At which biaxial strain in the (0001) plane does the volume per atom of Hg4Se3S (P3m1) reach 27.5 Å³, within 0.1 Å³? This is answered here by calculations with PET-OMAD-S in UPET. For reference, the available settings are -2.4, -1.2, 0, +1.2 and +2.4 %, and no others.

The search starts at 0 %, with a result of 27.9 Å³.

So far the result is too high, and stretching a crystal usually gives it more volume. The search therefore continues with -1.2 %, and the value becomes 27.5 Å³. This lies within the tolerance, so the search ends after two runs.